The aim was to find which of 11 films that contain calcium has a minimum direct gap of 1.1 eV, within 0.1 eV. Candidates were calculated one after another using PBEsol in VASP 6.6.1.

The mean nearest-neighbour distance of each candidate is known from earlier calculations and is listed below.

| candidate | crystal structure | film | mean nearest-neighbour distance (Å) |
|---|---|---|---|
| CaCd2Sb2(0001) | – | 8 Å, Cd at the surface | 2.845 |
| CaAl2Si2(11-20) | P-3m1 | 8.3 Å | 2.567 |
| BaCaF4(11-20) | R-3m | 4.1 Å | 2.300 |
| Ca2Si2As3Br3(010) | Cm | 8.2 Å | 2.475 |
| SrCaO2(11-20) | P-6m2 | 8.5 Å | 2.310 |
| CaZn2P2(11-20) | P-3m1 | 4.0 Å | 2.434 |
| Ba2CaB2O6(100) | C2/m | 4.2 Å | 1.707 |
| Ca2SnO4(010) | Pbam | 14.5 Å | 2.137 |
| CaZnCdSb2(11-20) | P3m1 | 6.8 Å | 2.777 |
| CaLi2GeO4(100) | I-42m | 10.3 Å | 1.873 |
| CaV2O6(110) | C2/m | 6.8 Å | 1.752 |

In earlier results for films that contain calcium, crystals whose mean nearest-neighbour distance is larger mostly have a smaller minimum direct gap. We rely on this trend when selecting candidates.

For the first candidate, Ba2CaB2O6(100), the minimum direct gap came out as 2.3 eV. With the result above the target, we turned to CaLi2GeO4(100), whose mean nearest-neighbour distance of 1.873 Å is larger. It yielded 3.6 eV. The value for CaLi2GeO4(100) moved away from the target, which the rule of thumb did not predict. Other factors besides the mean nearest-neighbour distance are involved. To lower the result, the next candidate needed a larger mean nearest-neighbour distance. CaZn2P2(11-20), with 2.434 Å, gave 1.7 eV. The last two results define a straight line that reaches the target at a mean nearest-neighbour distance of about 2.611 Å. The nearest remaining candidate, CaAl2Si2(11-20) with 2.567 Å, gave 0.8 eV. Drawing a straight line through the last two results gives a mean nearest-neighbour distance of about 2.523 Å for the target. We chose Ca2Si2As3Br3(010), at 2.475 Å, and obtained 1.1 eV. It is therefore the crystal that was looked for. The search required five runs.